# Target mean nearest-neighbour distance for Al2Ga3InN6 (P-4m2): scan of biaxial strain in the (110) plane

The mean nearest-neighbour distance of Al2Ga3InN6 (P-4m2) is to reach 1.9558 Å within 0.0007 Å. The biaxial strain in the (110) plane needed is found by calculations with PBE in the unnamed code. Only the settings -2.25, -1.5, -0.75 and 0 % are available for runs.

The first run, at −2.25 %, gives 1.9466 Å. −0.75 % comes next, because the value is too low and stretching a crystal usually moves its atoms apart. It yields 1.9557 Å. That matches 1.9558 Å within tolerance, and the search stops here, after two runs.